**Search over strain along [100] under uniaxial stress for a target volume per atom in Ba3SrSn4O12 (Pmm2)**

To find the strain along [100] under uniaxial stress at which the volume per atom of Ba3SrSn4O12 (Pmm2) comes to 13.94 Å³ within 0.02 Å³, we ran PBEsol calculations in GPAW. Only the settings -2.4, -1.2, 0, +1.2 and +2.4 % were available for the runs.

We started at -2.4 %, which gave 13.68 Å³. Because stretching a crystal usually gives it more volume and the last result was too low, the next setting followed directly: 0 %. Its run gave 13.85 Å³.

From a linear estimate through the last two runs, the target lay at about +1.3 %. We ran the nearest available setting, +1.2 %, and got 13.94 Å³. The value was within the tolerance, so we stopped after three runs.